This section records a search among 8 crystals of space group C2/m for one with a formation energy of -1.8848 eV/atom, with a tolerance of 0.0700 eV/atom. Candidates are calculated one after another with PBE using CP2K 2026.2.

Values of the mean nearest-neighbour distance for all candidates, obtained in earlier calculations, are collected in the table below.

```
candidate  mean nearest-neighbour distance (Å)
MgZnSiO4                                1.7901
Ag2GePbS4                               2.6866
Li3Al2Sb2                               2.7248
MgHf4Pt                                 2.9418
Ag2SnPbS4                               2.7281
Ag2SiPbS4                               2.5036
Ta4VC5                                  2.1650
Li2P3                                   2.3011
```

For crystals of space group C2/m, previous results indicate that the mean nearest-neighbour distance and the formation energy tend to rise together, a larger mean nearest-neighbour distance mostly accompanying a higher formation energy. The next candidate is chosen with this in mind. First, Ag2SnPbS4 is calculated, giving a formation energy of -0.2403 eV/atom. This is too high, so the next candidate has a smaller mean nearest-neighbour distance: Ta4VC5, with 2.1650 Å. It gives -0.6577 eV/atom. The result is above the target, which points to a crystal with a smaller mean nearest-neighbour distance. MgZnSiO4, whose mean nearest-neighbour distance is 1.7901 Å, gives -2.2662 eV/atom. The search was closed after three runs without a match. On the results so far and the rule guiding the search, the crystal sought should have a mean nearest-neighbour distance between 1.7901 Å and 2.1650 Å, yet none of the untried candidates falls within that interval. The closest value found was that of MgZnSiO4, at -2.2662 eV/atom.